### A search among crystals that contain indium for a chosen longitudinal speed of sound

The question was which of 14 crystals that contain indium has a longitudinal speed of sound of 6.1 km/s, within 0.2 km/s. The longitudinal speed of sound had to be calculated with PBEsol in the unnamed code for one candidate at a time.

For each candidate, the volume per atom has been calculated previously and is given in the following table.

| candidate | structure | volume per atom (Å³) |
|---|---|---|
| AlInO3 | R32 | 10.57 |
| Mg3InC | Pm-3m | 17.70 |
| BaInIO2 | Cmcm | 25.17 |
| In5Ag2 | C2/m | 22.18 |
| Ga3In3Sb5As | Cm | 30.46 |
| InCu2Au | P4/mmm | 15.04 |
| InP | rock salt | 20.32 |
| Sr2MnInO5F | Pmmm | 12.76 |
| Sc3InN4 | Pmmm | 11.51 |
| In7As6P | R3m | 27.79 |
| AlGaIn2Sb4 | R3m | 31.69 |
| GaIn6As7 | R3m | 27.41 |
| Ti2InB | P6_3/mmc | 15.80 |
| YIn4N5 | I4/mmm | 12.96 |

To choose the next candidate, I relied on earlier results for crystals that contain indium: those with a larger volume per atom mostly show a lower longitudinal speed of sound.

For GaIn6As7, the first candidate, the result was 4.1 km/s. That is too low, so I took a crystal with a smaller volume per atom next: Mg3InC, with a volume per atom of 17.70 Å³. It gave 5.7 km/s. A straight line through the last two results puts the target at a volume per atom of about 15.27 Å³. Of the candidates left, InCu2Au comes nearest, at 15.04 Å³, and it gave 3.9 km/s. Against the rule of thumb, InCu2Au took the value away from the target, which shows that the volume per atom is not all that counts. The search continued from there. As the value was too low, I moved to AlInO3, whose volume per atom of 10.57 Å³ is smaller. It gave 7.3 km/s. From a linear estimate through the last two results, a volume per atom of about 12.15 Å³ would be needed. The nearest candidate left was Sr2MnInO5F, at 12.76 Å³, giving 6.4 km/s. Joining the last two results by a straight line suggests a volume per atom of about 13.49 Å³. I took YIn4N5 (12.96 Å³), the nearest of those left, and obtained 6.3 km/s. This crystal is therefore the one sought, found after six runs.